# Looking for the pressure that gives SiO2 (P3_121) the wanted density

We want the density of SiO2 (P3_121) at 2.92 g/cm³, within 0.04 g/cm³, and need the pressure that gets us there. Method: PBE, program: Quantum ESPRESSO. The available settings are limited to 0, 5, 10 and 20 GPa, and the answer must be sought among these.

The first run, at 0 GPa, gives 2.49 g/cm³. 10 GPa is the next setting to try, since the current value is too low and pressure raises the density. It comes out at 3.01 g/cm³. The results at 0 GPa and 10 GPa fall on either side of the target, so we picked 5 GPa in between: 2.79 g/cm³. This search ends without a match. The target, 2.92 g/cm³, lies between the results of the neighbouring settings 5 GPa and 10 GPa, and neither is close enough. 10 GPa comes nearest, giving 3.01 g/cm³. A linear estimate puts 2.92 g/cm³ at roughly 8.0 GPa.